At what share of Bi replaced by Sb does the density of Nb3Bi (Pm-3n) reach 10.55 g/cm³, within 0.08 g/cm³? Calculations with PET-MAD-S 1.6 in UPET answer this. Each run must use one of the listed settings. These are 0, 25, 50, 75 and 100 %.

First try: 75 %. This gives 9.38 g/cm³. The result is too low. One run says nothing about direction. So 50 % is tried. The result is 9.77 g/cm³.

Still short of the target. Going further, to 25 %, gives 10.18 g/cm³. By a straight line through the last two points, the target lies at about 2 %. The run at 0 %, the nearest setting, gives 10.57 g/cm³. This is within the tolerance. The search ends.

Below, the same runs are shown as a table, from first to last.

\begin{tabular}{lr}
\hline
share replaced (\%) & density (g/cm³) \\
\hline
75 & 9.38 \\
50 & 9.77 \\
25 & 10.18 \\
0 & 10.57 \\
\hline
\end{tabular}